At which pressure does the change in volume per atom of HgSe (rock salt) equal -5.847 %, within 0.300 %? The question is answered by r2SCAN calculations in GPAW. Calculations can be carried out only at the following settings: 1.5, 3, 4.5 and 6 GPa.

Starting at 3 GPa, the calculation gives -3.969 %. The result exceeds the target, but one run does not indicate the direction of change. A second run at 6 GPa gives -7.162 %.

Drawing a straight line through the two latest results gives about 4.8 GPa for the target. The run is made at 4.5 GPa, the nearest available setting, and yields -5.643 %. As this is within the tolerance of the target value, no further runs were made. The search required three runs.